Search for the strain along [110] under uniaxial stress that gives SiO2 (rutile) a target maximum zone-centre phonon frequency without LO shift

Sought: the strain along [110] under uniaxial stress at which the maximum zone-centre phonon frequency without LO shift of SiO2 (rutile) reaches 981 cm⁻¹, within 3 cm⁻¹. This is answered by calculations with PBEsol in VASP. Calculations are possible at -3.6, -2.4, -1.2 and 0 % and at no other setting.

The first run is made at 0 %. Result: 926 cm⁻¹. An extreme setting was used first and produced a result below the target. Only one side of the range is left to search. -2.4 % gave 959 cm⁻¹. A straight line through the last two runs reaches the target at about -4.0 %. The nearest available setting, -3.6 %, gives 981 cm⁻¹. The target is reached within the tolerance, and the search is stopped.